Screening films with (11-20) faces that contain tin by electron affinity

We have 14 films with (11-20) faces that contain tin. We want one whose electron affinity is 3.0 eV, give or take 0.1 eV. Candidates are calculated one by one with PBE in the unnamed code. Each candidate's band gap is already known from earlier work. Here they are.

```json
[
  {"candidate": "GeSnTeSe(11-20)", "crystal structure": "R3m", "film": "10.6 Å", "band gap (eV)": 0.5},
  {"candidate": "Si2Sn(11-20)", "crystal structure": "P3m1", "film": "4.1 Å, H-capped", "band gap (eV)": 2.0},
  {"candidate": "HgSnCO(11-20)", "crystal structure": "R3m", "film": "14.5 Å", "band gap (eV)": 0.2},
  {"candidate": "SnGeSiC(11-20)", "crystal structure": "R3m", "film": "7.5 Å", "band gap (eV)": 0.2},
  {"candidate": "SnPb4Te2Se3(11-20)", "crystal structure": "R3m", "film": "4.5 Å", "band gap (eV)": 1.3},
  {"candidate": "Si3Sn(11-20)", "crystal structure": "R3m", "film": "10.2 Å, H-capped", "band gap (eV)": 1.0},
  {"candidate": "Si2GeSnC2(11-20)", "crystal structure": "P3m1", "film": "7.1 Å", "band gap (eV)": 0.1},
  {"candidate": "RbTlSnF6(11-20)", "crystal structure": "P3m1", "film": "9.3 Å", "band gap (eV)": 4.9},
  {"candidate": "Si2GeSn(11-20)", "crystal structure": "P3m1", "film": "10.3 Å, H-capped", "band gap (eV)": 1.1},
  {"candidate": "SiSnC2(11-20)", "crystal structure": "P6_3mc", "film": "8.4 Å", "band gap (eV)": 0.4},
  {"candidate": "SnPbSe2(11-20)", "crystal structure": "R-3m", "film": "17.3 Å", "band gap (eV)": 0.6},
  {"candidate": "Ge3Sn(11-20)", "crystal structure": "R3m", "film": "4.2 Å, H-capped", "band gap (eV)": 1.5},
  {"candidate": "GeSn2Te2Se(11-20)", "crystal structure": "P3m1", "film": "6.5 Å", "band gap (eV)": 0.6},
  {"candidate": "CdSnTe3(11-20)", "crystal structure": "R3m", "film": "8.9 Å", "band gap (eV)": 0.8}
]
```

Earlier results for films with (11-20) faces that contain tin show a pattern. Those with a larger band gap mostly have a smaller electron affinity. This guides our choice.

1. CdSnTe3(11-20) comes first. Its electron affinity is 4.0 eV.
2. Too high. The next candidate should have a larger band gap. We take Ge3Sn(11-20) (1.5 eV), which gives 3.4 eV.
3. The last two results, joined by a straight line, point to a band gap of roughly 2.0 eV. Next: Si2Sn(11-20) (2.0 eV), result 3.1 eV.

That matches 3.0 eV. The search ends after three runs.